Here we have 14 crystals that contain indium, and we want the one whose band gap is 1.112 eV, within 0.070 eV. We'll compute band gap candidate by candidate with HSE06 in VASP. The atomic positions and cells were relaxed with PBEsol first.

We already have the mean atomic mass for every candidate, listed below.

| candidate | structure | mean atomic mass (u) |
|---|---|---|
| InSbSe3 | R3m | 94.7 |
| Ga2InAs3 | C222 | 79.8 |
| YInN2 | P-3m1 | 57.9 |
| Sc3Al2InN6 | C2/m | 32.3 |
| Al4In2As3P3 | P3m1 | 54.6 |
| GaInP2 | R3m | 61.6 |
| Al2Ga2InP5 | I-4m2 | 46.3 |
| Al4GaIn3O12 | R3 | 35.7 |
| YInN2 | Pm | 57.9 |
| AlGa2InP4 | Pm | 50.6 |
| Ga5InSbAs5 | P3m1 | 80.0 |
| AlGa2InSbAs3 | Pm | 78.5 |
| K2InAgBr6 | Fm-3m | 78.0 |
| AlGaIn2N4 | Cm | 47.8 |

Here's a helpful pattern: among crystals that contain indium, the mean atomic mass and the band gap tend to move in opposite directions. A higher mean atomic mass mostly means a smaller band gap.

First up is Ga2InAs3: 0.890 eV.

Too low. Next is AlGa2InSbAs3, whose mean atomic mass is lower at 78.5 u, and it gives 1.129 eV.

So this is the crystal we were looking for.